ZnCdO2 (R3m): vary thickness of a film with (11-20) faces until the surface energy is 0.751 J/m² (tolerance 0.003 J/m²). Calculated with PBEsol using VASP. Runs are available only at 5, 6.7, 8.4 and 10.1 Å.

At 8.4 Å: 0.744 J/m². Value too low. Probe at 10.1 Å to find the direction: 0.721 J/m².

Reverse direction, to 6.7 Å: 0.752 J/m². The result is close enough to 0.751 J/m². Search ends.